# Screening crystals of four elements by effective electron mass

To find which of 11 crystals of four elements reaches an effective electron mass of 0.55 mₑ (within 0.04 mₑ), I calculated candidates one after the other using rev-vdW-DF2 in VASP. For the geometries, I used structures relaxed with PBE.

Earlier calculations already give the band gap of every candidate, listed below.

| candidate | band gap (eV) |
|---|---|
| SiGeC2O8 (P1) | 4.1 |
| LaYAl2O6 (R32) | 4.5 |
| NaLaZr2O6 (I-42m) | 3.7 |
| BaZrAl2O6 (R32) | 3.0 |
| CaSn2PbO6 (P4/mmm) | 1.2 |
| ScGa3In2N6 (Cm) | 1.0 |
| TiSnPb2O6 (P4mm) | 2.1 |
| MgZnPbS3 (Imm2) | 0.7 |
| ZrAl2PbO6 (R32) | 2.3 |
| Y2Sc3AlN6 (Cm) | 0.3 |
| YAl2In2N5 (Cm) | 1.2 |

The guide here was a trend from earlier results for crystals of four elements, in which a larger band gap mostly comes with a larger effective electron mass.

I started with MgZnPbS3, which gave 0.33 mₑ. That is too low, so the next candidate needed a larger band gap: YAl2In2N5, with 1.2 eV. It gave 0.22 mₑ. Contrary to the rule of thumb, YAl2In2N5 ended up further from the target, so other things besides the band gap matter too. Since the result was too low, I moved to a crystal with a larger band gap, TiSnPb2O6 (2.1 eV), and got 0.55 mₑ. This one fits, and the search ended after three runs.